Which of 15 crystals of four elements has a mean nearest-neighbour distance of 2.87 Å, within 0.03 Å? This is found by calculations with r2SCAN+rVV10 in VASP 6.6.1, one candidate at a time. Known values of mean atomic mass are given for all candidates in the following table.

```
candidate	structure	mean atomic mass (u)
ReMoSe2S2	P3m1	84.0
Sb2TeSeS	R3m	96.4
GeBiSbTe4	Pm	130.5
CaZnGeSb2	P-6m2	84.3
TiNbW2Se8	Pmm2	95.0
ZnCdSeS	Pmm2	72.2
ScGeSbTe4	R3m	107.1
MoSnSe2S2	Pm	72.8
FeCoPI	Pmm2	68.2
K2TaNbO6	C2	44.8
K8TiPbO8	P1	38.7
GeBi2Sb2S7	P3m1	79.9
Ga3In3WO12	R3	48.9
AlGa2SbP2	P3m1	58.4
ScGeBi3Te7	P3m1	136.5
```

Earlier results for crystals of four elements show that those with a higher mean atomic mass mostly have a larger mean nearest-neighbour distance. This is used to guide the choice.

1. For MoSnSe2S2, taken first, a mean nearest-neighbour distance of 2.48 Å is found.
2. The result is too low. A higher mean atomic mass is therefore sought. ScGeSbTe4 is chosen (107.1 u), and it gives 2.90 Å.

With this crystal, the search is complete after two runs.